The aim is to find the strain along [0001] under uniaxial stress at which the volume per atom of TiTaC2 (R-3m) reaches 10.424 Å³, within 0.008 Å³. Calculations with PBEsol in GPAW 26.7.0 answer this. The set of possible settings was limited to -1, 0, +1 and +2 %.

A first calculation at 0 % returns 10.478 Å³. The value obtained so far is too high. Since stretching a crystal usually gives it more volume, the search moves to -1 %. This run gives 10.423 Å³. The result is within the tolerance. No further runs are needed.